# Volume per atom screening across crystals of space group R-3m that contain sulfur

Among 12 crystals of space group R-3m that contain sulfur, a crystal with a volume per atom of 19.88 Å³ ± 0.60 Å³ is sought. Candidates are calculated one by one with rev-vdW-DF2 in CP2K.

For all candidates the mean atomic mass is available in advance, as listed below.

| candidate | mean atomic mass (u) |
|---|---|
| Bi8S9 | 115 |
| Mg3ZnS4 | 33 |
| Bi2Te2S | 141 |
| NbS2 | 52 |
| Ge2SeS | 64 |
| Cd2SeS | 84 |
| YTlS2 | 89 |
| Al2CS | 25 |
| Pb8Te4SeS3 | 146 |
| Bi2S3 | 103 |
| Sn2SeS | 87 |
| Pb2SeS | 131 |

In earlier results for crystals of space group R-3m that contain sulfur, mean atomic mass and volume per atom mostly rise together, with a higher mean atomic mass corresponding to a larger volume per atom. Candidates are chosen accordingly.

Run 1: Bi2Te2S, volume per atom 32.71 Å³. This is too high, so a crystal with a lower mean atomic mass is next: NbS2, with a mean atomic mass of 52 u. It gives 19.74 Å³. This crystal satisfies the tolerance for the target value 19.88 Å³, which ends the search after two runs.